The aim is to find the share of Sb replaced by Mg that brings the distance to the site's neighbours of Sb2Te3 (R-3m) to 2.9836 Å, within 0.0030 Å. We answer this with r2SCAN+D3(BJ) in VASP. The available settings are limited to 0, 7.14, 12.5 and 25 %.

The first run, at 0 %, gives 3.0802 Å. Since the first run starts from the edge of the range and gives too high a value, the search can only move one way. The run with 7.14 % follows and gives 2.9816 Å. This satisfies the tolerance, and the search concludes.